At what strain along [0001] under uniaxial stress does AlBAsN (R3m) reach a density of 4.33 g/cm³, within 0.01 g/cm³? To find out, I run calculations with SCAN in VASP. The setup allows runs at -3, -2, -1 and 0 %, with no settings in between or beyond these.

The run at -3 % comes out at 4.37 g/cm³. The value so far is too high. Since stretching a crystal usually lowers its density, the next run moves to -1 %, which gives 4.30 g/cm³.

A linear estimate from the last two points puts the target near -1.9 %. I run at -2 %, the closest setting, and get 4.33 g/cm³. The result is within the tolerance, so no further runs are needed. The search took three runs in total.